Finding the share of As replaced by Sb that gives AlAs (NiAs type) a wanted longitudinal speed of sound

We want the longitudinal speed of sound of AlAs (NiAs type) to come to 4.8 km/s, within 0.1 km/s, by changing the share of As replaced by Sb. Calculations with MACE-MPA-0 in MACE 0.3.16 show when it does. Keep in mind that runs can be done at 0, 33.3, 66.7, 83.3 and 100 % and nowhere in between.

The first run, at 100 %, gives 3.7 km/s.

The first result, taken at an end of the range, was too low. That leaves settings on one side only, so we go on with 66.7 %, which yields 4.1 km/s.

Draw a straight line through the last two results: it hits the target near 8 %. The nearest setting we can use is 0 %, and it gives 5.3 km/s.

From the last two runs, a linear estimate puts the target at about 28 %. At 33.3 %, the nearest available setting, the result is 4.8 km/s.

The result is within the tolerance, so no more runs are needed. The search took four runs.